## Adjusting biaxial strain in the (001) plane to reach a target in-plane stress in SiGe2C (P-4m2)

This search looks for the biaxial strain in the (001) plane that brings the in-plane stress of SiGe2C (P-4m2) to 3.6 GPa within 0.7 GPa. All runs use r2SCAN in GPAW. For now, the runs are limited to the settings -3, -1.5, +1.5 and +3 %.

The search begins at -1.5 %, which gives -3.5 GPa. So far the result is too low. It is known that more stretching needs more tensile stress. Following this, the search moves to +1.5 % and obtains 3.2 GPa. Being within the tolerance, this result concludes the search.